Among 8 crystals of space group P-3m1 that contain hydrogen, we want one whose band gap is 4.11 eV, within 0.20 eV. The band gap is calculated for each candidate in turn, with PBEsol in the unnamed code.

We already have the mean atomic mass for all candidates, as shown in the table.

```
candidate,mean atomic mass (u)
Lu2MgH6,42.3
CaH2O2,14.8
Sr2H3I,50.9
Ca2H3Br,27.2
MgAl2H8,7.8
BaH2,46.4
MgO2H2,11.7
Mg2H2O3,14.1
```

Earlier results for crystals of space group P-3m1 that contain hydrogen show that a higher mean atomic mass mostly goes with a smaller band gap. We use that to guide the choice.

1. We start with Sr2H3I. Its band gap is 1.91 eV.
2. That is too low, so we move to a crystal with a lower mean atomic mass: Ca2H3Br, at 27.2 u. It gives 1.38 eV.
3. Against the rule of thumb, Ca2H3Br ends up further from the target. Mean atomic mass is only part of the picture, so the search goes on. Since the value is too low, we try MgAl2H8, which has a lower mean atomic mass of 7.8 u. Result: 4.22 eV.

This is the crystal we were looking for, so the search stops after three runs.